In this example we ask at which biaxial strain in the (110) plane the mean nearest-neighbour distance of BaCaTi2O6 (P4/mmm) reaches 2.153 Å, within 0.002 Å. We answer the question with calculations using MACE-MPA-0 in MACE. Only the settings 0, +1.5, +3 and +4.5 % are available for the calculations.

At 0 %, the calculated value is 2.122 Å.

Our result is too low, and we use what is known to decide the next step. As stretching a crystal usually moves its atoms apart, the appropriate setting is +1.5 %. With it we obtain 2.134 Å.

Assuming a straight line through the two most recent points, we expect the target at about +3.9 %. The run at +4.5 %, the nearest available setting, gives 2.154 Å.

The value agrees with the target of 2.153 Å within the tolerance, which concludes the search after three runs.